Which of 10 crystals that contain tantalum has a Debye temperature of 682.73 K, within 20.00 K? The Debye temperature is calculated with PET-MAD-S 1.6 in UPET, one candidate at a time. For every candidate, earlier calculations provide the volume per atom, listed below.

```
candidate         structure  volume per atom (Å³)
TaNb2W3C5                Cm                  11.4
TaWGe                  P3m1                  17.0
BaTaO3     cubic perovskite                  13.6
TaWGe4               P4/mmm                  15.5
TaNb4VN6              P-62m                  10.6
TaNb4N5                  Cm                  10.9
TaNbMo2             Heusler                  16.8
TaW3                   Cmmm                  16.4
Ta2NbN3                 P-6                  11.5
Ta3NbC4                Cmmm                  11.1
```

In earlier results for crystals that contain tantalum, a lower Debye temperature mostly came with a larger volume per atom, so the volume per atom serves as a guide. For the first candidate, BaTaO3, the calculated Debye temperature is 463.53 K. That is too low, so a crystal with a smaller volume per atom is next: TaNb4VN6, whose volume per atom is 10.6 Å³. It gives 714.42 K. The result is above the target. Moving to a larger volume per atom, we try TaNb2W3C5 (11.4 Å³), which gives 480.58 K. A straight line through the last two results puts the target at a volume per atom of about 10.7 Å³. Of the crystals left, TaNb4N5 comes nearest, at 10.9 Å³, and gives 686.46 K. That is a match, which ends the search after four runs.